The target is a lattice parameter c of 21.36 Å for Ga2SbP (R3m), within 0.06 Å. The setting to vary is the share of Ga replaced by Cd. Each run uses r2SCAN in VASP 6.6.1. We can run the calculation at 0, 7.14, 12.5 and 25 % only.

First run: 12.5 %. Result: 20.70 Å.
Too low. One point cannot show the direction. We try 7.14 % and get 20.47 Å.
A straight line through the last two runs reaches the target at about 27.9 %. The nearest available setting is 25 %. It gives 21.40 Å.
This meets the target 21.36 Å. No further runs are needed.